Point defects in crystals that contain arsenic: a search on change in volume per atom

This page tracks a search among 10 point defects in crystals that contain arsenic. The goal is a change in volume per atom of -4.9 %, give or take 0.1 %. Candidates are calculated one by one with GFN1-xTB in tblite 0.8.0.

We already have distances to the site's neighbours for all candidates from earlier calculations. They are listed below.

| candidate | crystal structure | defect | mean distance to neighbours (Å) |
|---|---|---|---|
| AlGa3AsP3 | Amm2 | Pb-doped, cell of 32 atoms | 2.7646 |
| Al3Ga2As3P2 | Cm | 12.5% S | 2.4503 |
| GaAs | Cmc2_1 | Si-doped, +1% biaxial strain in the (10-10) plane, cell of 32 atoms | 2.3642 |
| Al3Ga3AsP5 | Cm | Pb-doped, cell of 24 atoms | 2.7386 |
| In2AsP | Cm | S-doped, cell of 24 atoms | 2.6137 |
| Ga4As3P | Cm | 6.25% Si | 2.3748 |
| AlGa5As6 | R3 | C-doped, cell of 24 atoms | 2.1159 |
| AlIn4As2P3 | R3m | S-doped, cell of 30 atoms | 2.5984 |
| In4SbAs3 | P-43m | Se-doped, cell of 32 atoms | 2.6783 |
| AlGa3As2P2 | Pm | 8.33% Si, +1.6% biaxial strain in the (001) plane | 2.3162 |

Earlier results for point defects in crystals that contain arsenic show a trend. Those with a larger distance to the site's neighbours mostly have a larger change in volume per atom. We use this to guide the choice.

The first candidate is Ga4As3P with 6.25% Si. Its change in volume per atom comes out as 0.5 %. The result is above the target. The next candidate should have a smaller distance to the site's neighbours. We take C-doped AlGa5As6, whose distance to the site's neighbours is 2.1159 Å, and get -4.9 %. This crystal meets the target of -4.9 % within the tolerance. We stop here, after two runs.